Using PBEsol in VASP 6.6.1, we calculate the lattice parameter c of Al5GaSb6 (Pm) at several settings of the share of Sb replaced by As, looking for the one that gives 10.55 Å within 0.04 Å. Runs are available at 0, 16.7, 50, 83.3 and 100 % and at no other settings.

Our starting point is 0 %, which gives 10.66 Å. The value from the first run, made at the end of the range, is too high. The remaining settings all lie on one side, so 16.7 % comes next. It yields 10.53 Å. This lies within the tolerance, so we are done. If we interpolate between our runs, the setting that gives exactly 10.55 Å is about 14.1 %.